Crystals of three elements: picking a crystal with the desired density

The target is a density of 4.41 g/cm³, with a tolerance of 0.20 g/cm³, among 11 crystals of three elements. Each candidate is calculated separately with PBE+D3(BJ) in VASP.

The mean atomic mass is already known for every candidate and is listed below.

```
candidate  structure  mean atomic mass (u)
Ga2SeS          P3m1                    63
SnTeS         P6_3mc                    93
PtSeS          P-6m2                   102
MoSeS          P-6m2                    69
GaTlTe2        P-6m2                   132
HfPbN2          P3m1                   103
W2SeS3          Pmm2                    90
ZnSiO3           R3m                    28
LiBiO2         P-6m2                    62
WMoTe4          C2/m                   132
MoSnSe4        P-6m2                    88
```

In earlier results for crystals of three elements, the mean atomic mass and the density mostly rise together. A higher mean atomic mass therefore points to a higher density, and that guides the choice.

For MoSnSe4, the first candidate, the result is 6.62 g/cm³. The last result lies above the target. Going to a lower mean atomic mass, the choice is LiBiO2 with 62 u, giving 6.62 g/cm³. Too high. The next candidate is ZnSiO3, whose mean atomic mass is lower at 28 u, and it gives 4.45 g/cm³. That matches the target within the tolerance, so the search stops with this crystal.